The biaxial strain in the (0001) plane at which the density of Hf2CrN3 (P-3m1) reaches 11.567 g/cm³, within 0.030 g/cm³, is sought by calculations with PET-OMat-S in UPET. Calculations are available for 0, +1.5, +3 and +4.5 % only.

Starting at +4.5 %, a value of 11.178 g/cm³ is obtained. So far the value is too low. +1.5 % is tried next, since stretching a crystal usually lowers its density. It gives 11.581 g/cm³. The target is thus met within the tolerance after two runs. Interpolation between the runs places exactly 11.567 g/cm³ at about +1.60 %.